**Candidates with a given minimum direct gap from crystals that contain antimony**

Using HSE06 in VASP 6.6.1, the minimum direct gap is calculated candidate by candidate until one of the 9 crystals that contain antimony comes within 0.080 eV of 0.924 eV. All structures were first relaxed with PBE, and these relaxed structures were used here.

Below, each candidate is shown with its mean atomic mass, which is available in advance.

| candidate | structure | mean atomic mass (u) |
|---|---|---|
| Al2Cu2SbPCl2 | C2 | 51 |
| AlGa3InSb5 | R3m | 96 |
| AlInSbAs | R3m | 85 |
| Al2Ga2Sb3As | R3m | 79 |
| AlInSbP | Pmm2 | 74 |
| ZnSnSb2 | I-42d | 107 |
| PbSb2O6 | P-31m | 61 |
| AlGaInSb3 | P3m1 | 96 |
| B3SbAsP | P3m1 | 43 |

Earlier results for crystals that contain antimony show that those with a higher mean atomic mass mostly have a smaller minimum direct gap. This guides the choice of candidates.

For AlInSbAs, the first candidate, the result is 0.603 eV. That is too low, so a crystal with a lower mean atomic mass comes next: Al2Ga2Sb3As, with 79 u. It gives 0.964 eV. Here the search is complete. This is the crystal that matches 0.924 eV.